At what biaxial strain in the (001) plane does the mean nearest-neighbour distance of ZrVW (Imma) come to 2.7806 Å within 0.0020 Å? I determined this with PBE calculations in GPAW. The available runs cover -1.5, -1, -0.5 and 0 % and nothing in between.

The run at 0 % comes out at 2.8018 Å.

At this point the value was too high, and it is known that stretching a crystal usually moves its atoms apart. Following that, I tried -1 %, which gave 2.7820 Å.

This lies close enough to the target of 2.7806 Å, and I stopped after two runs.